### Which pressure gives Al2GaAs2P (P3m1) the lattice parameter a we want

What pressure puts the lattice parameter a of Al2GaAs2P (P3m1) at 3.955 Å? Within 0.002 Å is good enough. We try settings one by one with PBEsol in VASP 6.6.1. The choices are 0, 0.5, 1 and 2 GPa. Those are the only settings we can run.

First run: 0 GPa. Result: 3.964 Å. Our value is too high. Because pressure usually shortens the lattice parameters, the next step is 1 GPa. It gives 3.947 Å. A linear estimate from the last two runs says about 0.53 GPa. Closest available is 0.5 GPa. It gives 3.955 Å. That is inside the tolerance. We end the search after three runs.